**A wanted effective electron mass sought among crystals of three elements**

Calculations with RPBE+D3 in GPAW 26.7.0 are made for one candidate at a time, to find which of 8 crystals of three elements has an effective electron mass of 0.41 mₑ within 0.02 mₑ. The geometries were taken from an earlier relaxation with PBEsol. Earlier calculations give the following values of the minimum direct gap for the candidates.

| candidate | structure | minimum direct gap (eV) |
|---|---|---|
| Si3GeO8 | C2/m | 3.968 |
| AlIn2N3 | Imm2 | 0.617 |
| CsSrF3 | cubic perovskite | 6.790 |
| SICl | R-3 | 1.515 |
| SrPbF4 | R-3m | 5.094 |
| Al2AsP | Pm | 1.466 |
| AlGa2Sb3 | I-4m2 | 0.540 |
| AlGa2N3 | Imm2 | 2.595 |

The choice is guided by earlier results for crystals of three elements, in which those with a larger minimum direct gap mostly have a larger effective electron mass.

1. The first candidate is SICl, for which an effective electron mass of 2.08 mₑ is obtained.
2. The result exceeds the target, and a candidate with a smaller minimum direct gap is therefore chosen, namely AlGa2Sb3 (0.540 eV). It yields 0.04 mₑ.
3. The last two results, joined by a straight line, suggest a minimum direct gap of about 0.717 eV. Among those left, AlIn2N3 (0.617 eV) is closest, and it gives 0.10 mₑ.
4. Too low a value is obtained, so the search moves to a larger minimum direct gap. For Al2AsP, with 1.466 eV, the result is 0.31 mₑ.

The search was stopped after four runs. A minimum direct gap between 1.466 eV and 1.515 eV is indicated for the wanted crystal, but none of the remaining candidates lies in that interval. The nearest value, 0.31 mₑ, was found for Al2AsP.